**The biaxial strain in the (100) plane that brings CdSn2Pb3S6 (Cmmm) to a chosen volume per atom**

At what biaxial strain in the (100) plane does the volume per atom of CdSn2Pb3S6 (Cmmm) reach 24.47 Å³, within 0.06 Å³? Calculations with PBEsol in VASP answer the question. Runs were possible at a fixed set of values, namely -1.5, -0.75, 0, +0.75 and +1.5 %.

We start at −1.5 %. The result is 23.51 Å³. The result is too low. Basic physics says that stretching a crystal usually gives it more volume. This makes −0.75 % the sensible next setting. It returns 23.82 Å³.

By a linear estimate, the target lies near +0.82 %. The next run uses the closest setting, +0.75 %. It returns 24.44 Å³. This meets the target closely enough, and the search ends.